Data for crystals that contain lutetium: locating a given minimum direct gap

The aim is to find which of 8 crystals that contain lutetium has a minimum direct gap of 1.115 eV, to within 0.100 eV. The minimum direct gap is calculated with optB88-vdW in SIESTA, one candidate at a time. The table below gives the volume per atom of each candidate, taken from earlier calculations.

| candidate | structure | volume per atom (Å³) |
|---|---|---|
| LuHfAlO5 | Amm2 | 13.37 |
| RbLuS2 | R-3m | 26.22 |
| LuAlGa2Se6 | R3 | 24.02 |
| LuAgF4 | R-3m | 14.64 |
| LuYO3 | P3m1 | 13.34 |
| LuTaO4 | Cmmm | 13.05 |
| LuSiO | R-3m | 16.52 |
| LiLuH2F2 | R3m | 12.08 |

Among crystals that contain lutetium, a larger volume per atom has mostly gone with a smaller minimum direct gap in earlier results, and the choice of candidates is guided by this.

1. For LuTaO4, the first candidate, the minimum direct gap comes out at 2.538 eV.
2. The result is above the target, which points to a crystal with a larger volume per atom. LuSiO, whose volume per atom is 16.52 Å³, gives 1.178 eV.

This crystal matches the target within the tolerance and is the one sought.